Search over biaxial strain in the (001) plane for a target density in ScAlN2 (P4/nmm)

Below, the biaxial strain in the (001) plane is varied for ScAlN2 (P4/nmm) until its density lies within 0.006 g/cm³ of 4.044 g/cm³. The calculations were done in UPET 0.3.1 with PET-OMat-S. Results can be looked up for the settings 0, +0.8, +1.6 and +2.4 %, but not for any intermediate setting.

Starting at 0 %, we obtain 4.084 g/cm³. The value so far is too high. Since stretching a crystal usually lowers its density, the next run moves to +0.8 %, which gives 4.041 g/cm³. That is close enough to the target of 4.044 g/cm³, and the search ends after two runs. An interpolation between the runs suggests that exactly 4.044 g/cm³ corresponds to about +0.744 %.